**Selecting among crystals that contain potassium by minimum direct gap**

Goal: a minimum direct gap of 0.8 eV, within 0.1 eV, among 10 crystals that contain potassium. Candidates are calculated singly with r2SCAN in the unnamed code.

The following table gives the known mean atomic mass for every candidate.

| candidate | mean atomic mass (u) |
|---|---|
| K2PbAs2 (Ibam) | 87 |
| KLiTa2O6 (R3) | 50 |
| KYPdO3 (Imm2) | 47 |
| KLaTi2O6 (I-42m) | 37 |
| KH (rock salt) | 20 |
| KTaO3 (Amm2) | 54 |
| K2HN (R3m) | 23 |
| KTaS3 (R3c) | 63 |
| KMgBi (P4/nmm) | 91 |
| K4HfCS6 (Imm2) | 45 |

For crystals that contain potassium, earlier results link mean atomic mass and minimum direct gap: where the mean atomic mass is higher, the minimum direct gap is mostly smaller. This trend guides the choice.

Starting with KTaS3, the minimum direct gap comes out as 1.0 eV. Above the target: the next choice is K2PbAs2, with a higher mean atomic mass of 87 u, giving 0.8 eV. This is the crystal sought. It was found after two runs.